Target: transverse speed of sound equal to 3.681 km/s within 0.100 km/s, among 11 crystals of space group Pm-3m. Method GFN1-xTB, code tblite, one candidate per run.

The mean atomic mass of each candidate is already known:

| candidate | mean atomic mass (u) |
|---|---|
| Ti4C3N | 30 |
| Cu4Br3Cl | 66 |
| ScGa3N4 | 39 |
| ZrV3C4 | 37 |
| Ag4Br3Cl | 88 |
| CuAg3Br4 | 88 |
| Ti4CN3 | 31 |
| Cu3AgBr4 | 77 |
| V4CN3 | 32 |
| Si4Ge3Sn | 56 |
| TiGa3N4 | 39 |

In crystals of space group Pm-3m, the mean atomic mass and transverse speed of sound have mostly moved in opposite directions in earlier results: a higher mean atomic mass, a lower transverse speed of sound. That is used to pick the next candidate.

1. The calculated transverse speed of sound of TiGa3N4, the first candidate, is 3.412 km/s.
2. Since the value is too low, a lower mean atomic mass is needed. V4CN3, with 32 u, gives 3.706 km/s.

That is close enough to 3.681 km/s to be within the tolerance, so this crystal is the one sought.